At which pressure does the Fermi velocity of Al2CoRu (Heusler) reach 6.544 ×10⁵ m/s, within 0.020 ×10⁵ m/s? Calculations with r2SCAN in VASP answer this. Geometries were relaxed with PBEsol in a preceding step. Each run must use one of the following settings: 0, 5, 10, 15 and 20 GPa.

Run 1 at 0 GPa: 6.254 ×10⁵ m/s.

Result of the first run, at the edge of the range: too low. The search therefore moves to the only side left and runs 10 GPa, obtaining 6.461 ×10⁵ m/s.

Drawing a straight line through the last two runs puts the target at about 14.0 GPa. The run at 15 GPa, nearest to it, gives 6.555 ×10⁵ m/s.

This meets the target 6.544 ×10⁵ m/s within the tolerance. The search ends here, after three runs.